# Crystals that contain selenium: finding a match for a target band gap

We're looking among 9 crystals that contain selenium for one with a band gap of 2.2 eV, to within 0.1 eV. We work through them one by one, using MGGAC in VASP. The atomic positions and cells were relaxed with r2SCAN first.

Here's the mean atomic mass of each candidate, which we already know:

| candidate | structure | mean atomic mass (u) |
|---|---|---|
| BeCd2Se3 | P3m1 | 78.46 |
| RhPSe | P2_13 | 70.95 |
| MgCd2Se3 | P3m1 | 81.01 |
| Na2Al2SeS3 | C2 | 34.39 |
| Zn2AlAgSe2S2 | Fmm2 | 60.96 |
| Hg2Pb2TeSe3 | Fmm2 | 147.51 |
| Hg2Pb2Te3Se | Fmm2 | 159.67 |
| Al2Au2SeS3 | C2 | 77.88 |
| HgPbSe2 | P-4m2 | 141.43 |

Looking at earlier results for crystals that contain selenium, we see that a higher mean atomic mass usually comes with a smaller band gap. That tells us where to look.

First up is HgPbSe2: 0.8 eV. Too low. Next is MgCd2Se3, whose mean atomic mass is lower at 81.01 u, and it gives 2.2 eV. That matches the target of 2.2 eV within the tolerance, so this crystal is the one we wanted.